To identify which of 13 crystals that contain mercury has a formation energy of -1.7085 eV/atom within 0.0500 eV/atom, we compute the formation energy of individual candidates sequentially with PBE+D3(BJ) in VASP.

The following table gives the known mean atomic mass for all candidates.

| candidate | mean atomic mass (u) |
|---|---|
| HgSiSb2 (R3m) | 118.05 |
| Mg2HgGeO4 (R3m) | 48.23 |
| CaHg2P2 (I4/mmm) | 100.64 |
| CdHgCl4 (C2/m) | 75.80 |
| Cd2HgCl6 (C2/m) | 70.90 |
| ZnHgAsI (P3m1) | 116.95 |
| GaHgTe2 (P-6m2) | 131.38 |
| CdHgI2Br2 (Pmm2) | 121.10 |
| HgPSe3 (C2/m) | 93.70 |
| Hg6SbP (P-6m2) | 169.53 |
| Hg2PI (P3m1) | 139.76 |
| Ba2HgSnH8 (P4mm) | 50.17 |
| SrHg2SnO5 (P3m1) | 76.39 |

The choice of the next candidate is informed by earlier results for crystals that contain mercury, in which the formation energy tends to be higher where the mean atomic mass is higher. For the first candidate, HgPSe3, the calculation yields -0.0921 eV/atom. With the result too high, Mg2HgGeO4 is selected for its lower mean atomic mass (48.23 u). Its calculated value is -1.7050 eV/atom. Accordingly, this is the crystal in question, and the search ends here.